# Which share of Te replaced by Se gives Sn3Te2S2 (P-1) the lattice parameter a I wanted

I wanted to find the share of Te replaced by Se at which Sn3Te2S2 (P-1) has a lattice parameter a of 3.9556 Å, give or take 0.0070 Å, and used PBEsol in VASP to get there. Keep in mind that I can only compute at 0, 25, 50, 75 and 100 %.

My first run was at 75 %, which gives 3.9295 Å. The value is below the target, and with a single point I can't tell the direction, so I tried 50 % next, which gives 3.9558 Å. That is within the tolerance, so I stopped there. For exactly 3.9556 Å, interpolation between the runs gives about 50.2 %.